Calculations with r2SCAN+D3(BJ)-ATM in the unnamed code were used to find at which pressure the minimum direct gap of AlB3N4 (Imm2) came to 3.077 eV, within 0.010 eV. The runs were restricted to the following settings: 0, 2, 4 and 6 GPa.

At 0 GPa, the starting point, the result was 3.368 eV. The value from the first run was too high, and that run had already used a setting at the limit of the range. This left settings on one side only. The run with 4 GPa gave 3.204 eV.

The straight line through the two most recent results crossed the target near 7.1 GPa. At 6 GPa, the nearest available setting, the result was 3.079 eV. The result lay within the tolerance around the target of 3.077 eV, so no further run was made.